We want the strain along [0001] under uniaxial stress at which the density of Al2GaInO6 (R3) reaches 5.586 g/cm³, within 0.006 g/cm³. PET-OMAD-S calculations in UPET 0.3.1 answer this. Only a fixed set of settings is available: -2, -1, 0, +1 and +2 %.

At 0 % the calculation gives 5.654 g/cm³.

Our current result is too high. Because stretching a crystal usually lowers its density, we choose +2 % next. That run gives 5.590 g/cm³. This lies within the tolerance of the target, so the search ends.